# Searching crystals of space group P-6m2 for a given maximum zone-centre phonon frequency without LO shift

Which of 13 crystals of space group P-6m2 has a maximum zone-centre phonon frequency without LO shift of 562.28 cm⁻¹, within 20.00 cm⁻¹? To answer this, the candidates are calculated one at a time with SevenNet-l3i5 in SevenNet. For each candidate, the mean nearest-neighbour distance is already known from earlier calculations. The following table gives these values.

| candidate | mean nearest-neighbour distance (Å) |
|---|---|
| In2CdSiO6 | 1.9583 |
| Sc2AlGaO6 | 1.9551 |
| GaNi6Sn | 2.5275 |
| Sc2GaAs2P | 2.4961 |
| MgTaInC | 2.4280 |
| Al3Cu5 | 2.4109 |
| MgZrInC | 2.5105 |
| Sc6BiSb | 3.1866 |
| Cu3SeO2 | 1.9223 |
| Ti6GaAs | 2.8062 |
| Ca2Sc2As2C | 2.6065 |
| TaNbPC | 2.3159 |
| Na2MnZnO4 | 2.0135 |

For crystals of space group P-6m2, a larger mean nearest-neighbour distance mostly goes with a lower maximum zone-centre phonon frequency without LO shift. The search uses this as a guide.

The first candidate is Ti6GaAs. Its maximum zone-centre phonon frequency without LO shift comes out as 270.21 cm⁻¹.

Since this is too low, TaNbPC is chosen next. Its mean nearest-neighbour distance, 2.3159 Å, is smaller. It gives 486.81 cm⁻¹.

By a linear estimate, the target needs a mean nearest-neighbour distance of about 2.1451 Å. Among the remaining crystals, Na2MnZnO4 is closest (2.0135 Å). It gives 446.90 cm⁻¹.

The result for Na2MnZnO4 moved away from the target. This goes against the rule of thumb. So the mean nearest-neighbour distance is not all that counts. The search goes on. Since the value is too low, the search moves to a smaller mean nearest-neighbour distance: Cu3SeO2 (1.9223 Å), giving 559.57 cm⁻¹.

This is the crystal that was looked for. The search ends here.